In this exercise, the minimum direct gap of 8 crystals that contain tungsten is calculated candidate by candidate with PBE in FLEUR, until one is found at 1.90 eV within 0.03 eV. The structures on which these results rest had been relaxed with rev-vdW-DF2 beforehand. We have at our disposal the mean atomic mass of each candidate, listed in the table below.

```
candidate        mean atomic mass (u)
WS2 (R3m)                       82.65
WMoTe4 (P-6m2)                 131.70
W4Te7Se (P3m1)                 142.29
WO2 (R3m)                       71.95
W2Te3Se (P3m1)                 138.24
WSe2 (R3m)                     113.93
WSe2 (P6_3/mmc)                113.93
WTe2 (R3m)                     146.35
```

Since earlier results for crystals that contain tungsten show that a higher mean atomic mass mostly accompanies a smaller minimum direct gap, we let the mean atomic mass guide the choice. The search starts at WSe2 (P6_3/mmc), whose calculated minimum direct gap is 1.52 eV. The value lies below the target, which points to a crystal with a lower mean atomic mass. For WS2, with 82.65 u, the result is 1.88 eV. The result matches the target of 1.90 eV within the tolerance, so this is the crystal we were looking for.